Worked exercise: using r2SCAN in GPAW, determine the pressure for which the effective hole mass of CaCO3 (R-3c) equals 2.50 mₑ to within 0.02 mₑ. Only the settings 0, 5, 10 and 20 GPa can be computed. Intermediate values are not available.

The opening run is made at 0 GPa, and it returns 2.70 mₑ. The opening run, at an extreme setting, gave too high a value. That leaves settings on a single side. Next is 10 GPa, with a result of 2.47 mₑ.

With the target bracketed by 0 GPa and 10 GPa, the next trial is at 5 GPa, which returns 2.56 mₑ. The neighbouring settings 5 GPa and 10 GPa give results on either side of the target of 2.50 mₑ, and neither is within the tolerance. Of the two, 10 GPa comes closer, with 2.47 mₑ. If the result varied linearly between them, the target would be reached at about 8.3 GPa.